Among 9 crystals of space group P1, we look for one with a band gap of 2.3 eV, within 0.1 eV. Each candidate is calculated in turn, using HSE06 in VASP. The crystal structures had been relaxed beforehand with a different method, PBE+D3(BJ).

The candidates and their known mean atomic masses are as follows.

| candidate | mean atomic mass (u) |
|---|---|
| Ti2Br3Cl5 | 51.3 |
| Zr2Br3Cl5 | 59.9 |
| ZnCdAsPS6 | 47.6 |
| YTaBr7Cl | 86.5 |
| ZrHf2TiCl16 | 53.2 |
| Nb3WSe4S4 | 75.6 |
| NaLiH8C6N6O8 | 10.7 |
| HfTiBrCl7 | 55.4 |
| HfTiBr5Cl3 | 73.2 |

For crystals of space group P1, previous results suggest that the band gap is mostly smaller where the mean atomic mass is higher. The choice is guided by this.

For the first candidate, Ti2Br3Cl5, the calculation gives 3.1 eV. Too high. The next candidate, Zr2Br3Cl5, has a higher mean atomic mass (59.9 u) and gives 4.2 eV. This is a step in the wrong direction: Zr2Br3Cl5 departs from the target despite the rule of thumb. So the mean atomic mass does not decide everything, and we carry on. To bring the value down, we pick YTaBr7Cl, whose mean atomic mass of 86.5 u is higher. This yields 2.4 eV. So this crystal is the answer, matching 2.3 eV closely enough.